Locating a given maximum zone-centre phonon frequency without LO shift among crystals that contain phosphorus

To identify which of 8 crystals that contain phosphorus had a maximum zone-centre phonon frequency without LO shift of 677 cm⁻¹ within 20 cm⁻¹, the candidates were calculated individually with PET-OMAD-S in UPET. The mean atomic mass of each candidate was already known and is listed in the following table.

```
candidate          mean atomic mass (u)
Ga3B2Sb2P3 (R3m)                  56.72
Ga6Sb5P (Cm)                      88.18
VWPC (R3m)                        69.44
In3B3As2P4 (Cm)                   54.22
Al5GaPN5 (P3m1)                   25.47
Ga4Bi2SbP (I-42m)                106.20
Mo2AsP (P-6m2)                    74.45
AlIn4P5 (R3m)                     64.11
```

In earlier results for crystals that contain phosphorus, crystals whose mean atomic mass was higher mostly had a lower maximum zone-centre phonon frequency without LO shift. Candidates were chosen with this in mind.

Starting with AlIn4P5, the calculation gave 427 cm⁻¹.

As the value fell short of the target, the next candidate was Al5GaPN5, whose mean atomic mass was lower at 25.47 u. The result was 790 cm⁻¹.

To lower the result, a candidate with a higher mean atomic mass was selected, namely In3B3As2P4 (54.22 u). It gave 708 cm⁻¹.

The value lay above the target, so the search moved to a higher mean atomic mass. For Ga3B2Sb2P3, with 56.72 u, the calculation gave 688 cm⁻¹.

The target was met by Ga3B2Sb2P3, with a value of 688 cm⁻¹, after four runs.